**Screening crystals that contain tellurium by Debye temperature**

Which of 15 crystals that contain tellurium has a Debye temperature of 191 K, within 4 K? The Debye temperature is calculated with PBEsol in VASP, one candidate at a time.

The table below lists the mean atomic mass of every candidate, known beforehand.

```
candidate       structure  mean atomic mass (u)
RbYTe2               R-3m                107.39
BaSr3Te4            Pm-3m                113.82
Al2TeS2            I4_1md                 49.14
Mg2TeS                R3m                 52.07
LiAgTe       half-Heusler                 80.80
AlInAg2Te4            I-4                108.49
HgCdTe2               R3m                142.05
K3TeF               Pm-3m                 52.78
Mg2BeCd2Te5           R3m                 92.04
NbCu3Te3Se            R3m                 93.16
Cs2TeBr3Cl3          Fmm2                 82.16
Cd5TeSe4            I-4m2                100.55
Ag2Te              P2_1/c                114.45
Mg3ZnCd2Te6          P31m                 94.06
Sn3PbTe4            Pm-3m                134.22
```

The choice of candidate rests on a trend from earlier results for crystals that contain tellurium. Those with a higher mean atomic mass mostly show a lower Debye temperature.

Starting with Mg3ZnCd2Te6, the Debye temperature comes out as 174 K.

The result is too low. With a lower mean atomic mass of 82.16 u, Cs2TeBr3Cl3 is next and gives 127 K.

The rule of thumb fails for Cs2TeBr3Cl3, whose result moved away from the target. The mean atomic mass is therefore not the only thing that counts. Since the value falls short, we chose Al2TeS2, with a lower mean atomic mass of 49.14 u, and obtained 279 K.

The value exceeds the target. A crystal with a higher mean atomic mass is next, LiAgTe with 80.80 u, and it gives 193 K.

Its value matches the target of 191 K within the tolerance, so this is the crystal we were looking for.